Among 12 films with (010) faces that contain tungsten, which one has a density of states near the Fermi level of 0.82 states/eV per atom to within 0.02 states/eV per atom? I find out by calculating candidates one by one with PBEsol, in VASP.

The following table collects the mean nearest-neighbour distances of the candidates, taken from earlier calculations.

```
candidate     crystal structure   film  mean nearest-neighbour distance (Å)
NbW4(010)                  Fmmm  6.7 Å                                 2.70
Ta2WCN2(010)               Amm2  5.8 Å                                 2.10
NbWSi4(010)              P2_1/m  6.9 Å                                 2.56
MnW(010)                   Cmmm  8.6 Å                                 2.55
NbW(010)                   Cmmm  6.8 Å                                 2.73
TiAl4W(010)                Amm2  5.7 Å                                 2.68
WMo(010)                   Cmme  4.5 Å                                 2.57
NbW2Mo2(010)               Fmmm  4.5 Å                                 2.56
WMoO4(010)                 Cmmm  7.0 Å                                 1.94
TiWO4(010)                 Cmmm  3.4 Å                                 1.93
WMo3Si8(010)               Immm  7.8 Å                                 2.52
W3Si5Ge(010)                 Cm  4.6 Å                                 2.51
```

The choice is guided by a trend seen earlier for films with (010) faces that contain tungsten. Where the mean nearest-neighbour distance is larger, the density of states near the Fermi level is mostly higher as well. The first candidate is NbWSi4(010), and its density of states near the Fermi level comes out as 0.67 states/eV per atom. Too low. I therefore pick NbW4(010), whose mean nearest-neighbour distance is larger at 2.70 Å, and obtain 0.89 states/eV per atom. The linear estimate through the last two points is a mean nearest-neighbour distance of 2.66 Å. The nearest candidate still open is TiAl4W(010), with 2.68 Å. The result is 0.82 states/eV per atom. This crystal meets the target of 0.82 states/eV per atom, so the search ends here.